Locating a target band gap among crystals of four elements

Using LAK in VASP 6.6.1, candidates from 9 crystals of four elements are calculated one after another to find a band gap of 1.6 eV, within 0.1 eV. The crystal structures had been relaxed with PBE before these calculations. Known in advance, the mean atomic mass of the candidates is shown below.

| candidate | structure | mean atomic mass (u) |
|---|---|---|
| Sc2GeTe2Se2 | Imm2 | 82 |
| AlGaIn2N4 | I-4 | 48 |
| KTaSO2 | P4mm | 57 |
| YCuTeO | P3m1 | 74 |
| CsSnI2Cl | Pmmm | 108 |
| Sr2GaCdBi4 | I-4m2 | 149 |
| In3Ge2BiSe8 | C222 | 95 |
| Ca3Ti2SnO9 | Amm2 | 32 |
| Sr2Zr2Se3O3 | Pmmm | 64 |

In earlier results for crystals of four elements, the band gap is mostly smaller where the mean atomic mass is higher. This is used to choose the next candidate. Starting with In3Ge2BiSe8, the calculation gives 0.0 eV. This is too low, so a crystal with a lower mean atomic mass is next: AlGaIn2N4, with 48 u. It gives 1.6 eV. Here the search stops, since this crystal meets the target within the tolerance.